### Locating a target value of Young's modulus among crystals of two elements

This section describes a search among 10 crystals of two elements for a Young's modulus of 65.58 GPa (tolerance 10.00 GPa). Candidates were calculated sequentially with LDA in the unnamed plane-wave code. Earlier calculations provide the formation energy for every candidate. These values are collected in the following table.

```
candidate     structure  formation energy (eV/atom)
Zn2Ge      antifluorite                      0.1022
Zn2Si      antifluorite                      0.1195
TiPt3        Cu3Au type                     −0.9018
TaPt3        Cu3Au type                     −0.5632
Tl4C3              R-3m                      1.5923
FeCo          CsCl type                      0.0231
SiGe        zinc blende                      0.0123
MoSi2            P6_222                     −0.5631
WN            NiAs type                     −0.6054
LiPt7             Fm-3m                     −0.2599
```

Earlier results for crystals of two elements show that those with a higher formation energy mostly have a lower Young's modulus, and this trend was used to guide the choice of candidates. The first calculation, for TaPt3, yields a Young's modulus of 234.49 GPa. Being above the target, this result points to a higher formation energy. FeCo, with 0.0231 eV/atom, was therefore calculated next and gives 269.16 GPa. The calculation for FeCo runs counter to the rule of thumb, indicating that factors other than the formation energy also play a role. Since the result is too high, a candidate with a higher formation energy was selected, namely Zn2Si (0.1195 eV/atom), which gives 65.79 GPa. The search thus ends with this crystal, whose value agrees with the target of 65.58 GPa within the tolerance.